**Search for a target effective electron mass among crystals of space group P4/mmm**

We search 8 crystals of space group P4/mmm for an effective electron mass of 0.24 mₑ, allowing a tolerance of 0.01 mₑ. Each candidate is treated individually with FLEUR at the PBE level. The crystal structures were relaxed beforehand with PBEsol.

The following table gives the band gap of the candidates, taken from previous calculations.

| candidate | band gap (eV) |
|---|---|
| CsRbGe2Cl6 | 0.62 |
| CsRbF2 | 6.16 |
| RbAgCl2 | 1.48 |
| CsRbBr2 | 4.27 |
| CsRbCl2 | 5.10 |
| MgZnO2 | 1.66 |
| CsRbI2 | 3.60 |
| Tl2BrF | 1.33 |

As earlier results for crystals of space group P4/mmm show, candidates whose band gap is larger usually have an effective electron mass that is larger as well. The search is steered by this trend.

1. The initial candidate, CsRbI2, returns an effective electron mass of 0.32 mₑ.
2. The result being too high, the search proceeds to MgZnO2, whose band gap of 1.66 eV is smaller. It returns 0.24 mₑ.

This identifies the crystal sought, and no further candidates need to be examined.